To find the strain along [11-20] under uniaxial stress that brings the transverse strain of HgS (P6_3mc) to 0.587 % within 0.070 %, runs with SevenNet-l3i5 in SevenNet are made at several settings. Runs could be performed at -2, -1, +1 and +2 % and at no other settings.

The first run, at +2 %, gives -0.754 %. The value so far was too low. Since a crystal that is stretched in one direction usually shrinks across it, the next run moved to -1 %, which gave 0.369 %. Drawing a straight line through the last two results puts the target near -1.6 %, so the next run is at -2 %, the closest setting available. It gives 0.725 %. In the end, none of the available settings is suitable. The target of 0.587 % sits between the results of -2 % and -1 %, neither of which is close enough. The best available is -2 %, at 0.725 %, while linear interpolation points to about -1.6 %.

In the table that follows, the runs discussed above are given in chronological order.

```
strain (%),transverse strain (%)
2,-0.754
-1,0.369
-2,0.725
```